**Adjusting strain along [100] under uniaxial stress to reach a target mean nearest-neighbour distance in MgZnCd2Se4 (Amm2)**

For MgZnCd2Se4 (Amm2), the strain along [100] under uniaxial stress is sought at which the mean nearest-neighbour distance equals 2.5178 Å to within 0.0004 Å. The mean nearest-neighbour distance is calculated with PBEsol using Quantum ESPRESSO. Calculations could be carried out only at the following settings: -3.6, -2.4, -1.2 and 0 %.

Starting at -3.6 %, the calculation yielded 2.5124 Å. Given that stretching a crystal usually moves its atoms apart, a value that is too low indicates on which side the next setting should lie. Accordingly, -2.4 % was chosen and gave 2.5155 Å. A linear estimate from the last two results places the target near -1.5 %. The run at -1.2 %, the closest setting available, gave 2.5178 Å. This result falls within the accepted tolerance around the target of 2.5178 Å. No further setting was tested.

The table below records each of these runs in the sequence in which it was performed.

\begin{tabular}{lr}
\hline
strain (\%) & mean nearest-neighbour distance (Å) \\
\hline
-3.6 & 2.5124 \\
-2.4 & 2.5155 \\
-1.2 & 2.5178 \\
\hline
\end{tabular}